One candidate at a time, PBEsol calculations in FLEUR give the maximum atomic spin moment of 10 crystals of space group Pmmm, with the aim of reaching 1.6 μB within 0.1 μB.

The table below collects the density of states near the Fermi level of the candidates, as found in earlier calculations.

| candidate | DOS within 0.2 eV of the Fermi level (states/eV per atom) |
|---|---|
| MnFe2Ni5 | 0.97 |
| Fe3Pd4Pt | 0.81 |
| MnFeCoNi5 | 0.80 |
| Co3Ni2IrRu2 | 1.21 |
| CoCu2Pt | 1.11 |
| Fe2Ni5Pd | 0.75 |
| MnFe2Pd3 | 0.61 |
| FePdPt2 | 0.94 |
| FeNi2Pt | 1.06 |
| CoNiPd2 | 1.19 |

Since earlier results for crystals of space group Pmmm show that those with a higher density of states near the Fermi level mostly have a smaller maximum atomic spin moment, the density of states near the Fermi level of each candidate offered a guide to where its maximum atomic spin moment would lie. The search starts with FePdPt2, which gives a maximum atomic spin moment of 3.1 μB. With the value too high, a candidate with a higher density of states near the Fermi level follows. Co3Ni2IrRu2, whose density of states near the Fermi level is 1.21 states/eV per atom, gives 1.6 μB. This is the crystal sought, since its result meets the target of 1.6 μB.